Crystals with the cubic perovskite structure screened for a given longitudinal speed of sound

Sought is a crystal among 11 crystals with the cubic perovskite structure whose longitudinal speed of sound is 3.43 km/s (within 0.10 km/s). Candidates are calculated one after the other with LAK, using VASP 6.6.1.

Known values of mean atomic mass for all candidates are given in the following table.

| candidate | mean atomic mass (u) |
|---|---|
| LiSrH3 | 20 |
| ZrSnO3 | 52 |
| SrHfO3 | 63 |
| KHgCl3 | 69 |
| SrZrO3 | 45 |
| TiGeO3 | 34 |
| KTaO3 | 54 |
| BaSnO3 | 61 |
| SrPbO3 | 69 |
| SrHfSe3 | 101 |
| SrTiO3 | 37 |

The candidates were chosen with the help of a trend seen in earlier results for crystals with the cubic perovskite structure: where the mean atomic mass is higher, the longitudinal speed of sound is mostly lower.

BaSnO3 is calculated first, and its longitudinal speed of sound comes out as 6.47 km/s. The result is above the target. KHgCl3, whose mean atomic mass is higher (69 u), is calculated next, and 3.47 km/s is obtained. This crystal is therefore the one that was sought, and the search ends after two runs.